Among 10 crystals that contain magnesium, one with a minimum direct gap of 1.611 eV to within 0.090 eV is sought. Each candidate in turn is calculated with PW91 in FLEUR MaX-R8.1. Relaxation of the crystal structures had been done with PBEsol before the present calculations.

For all candidates, the mean atomic mass is known beforehand. It is listed below.

| candidate | mean atomic mass (u) |
|---|---|
| Mg3ZnO4 (P4/mmm) | 25 |
| MgZnTe2 (R3m) | 86 |
| CaMg2Bi2 (P-3m1) | 101 |
| MgZnSeS (R3m) | 50 |
| Mg2TeS (P3m1) | 52 |
| MgZnSe2 (R3m) | 62 |
| MgZnCd2O4 (P3m1) | 47 |
| Mg2TaAlO6 (Fm-3m) | 35 |
| MgHgSe2 (P3m1) | 96 |
| MgSe (NiAs type) | 52 |

Since earlier results for crystals that contain magnesium mostly pair a higher mean atomic mass with a smaller minimum direct gap, the candidates are chosen accordingly.

For Mg3ZnO4, the first candidate, the calculated minimum direct gap is 3.618 eV. The result is too high. The next candidate therefore has a higher mean atomic mass: MgZnTe2, at 86 u, which gives 1.360 eV. Since the value is too low, Mg2TeS is chosen next for its lower mean atomic mass of 52 u. It yields 1.567 eV. This crystal is therefore the one sought, and the search ends.